Calculations with PET-OMAD-S, run in UPET, are used here to find the share of Na replaced by Mg that brings the longitudinal speed of sound of Na (hcp) to 4.8 km/s within 0.1 km/s. Not every setting is open to calculation. Runs can be carried out at 0, 16.7, 66.7, 83.3 and 100 % only.

To begin with, a calculation at 0 % yields 3.3 km/s. With the first run at a limit of the range and its value too low, the remaining candidates all lie on one side. Trying 16.7 % next gives 3.6 km/s.

A straight line through the last two runs reaches the target at about 83 %. The nearest available setting is 83.3 %, which gives 5.5 km/s. A linear estimate puts the target at about 59 %. With 66.7 % as the closest available setting, the calculation returns 4.8 km/s. Close enough: the search is complete.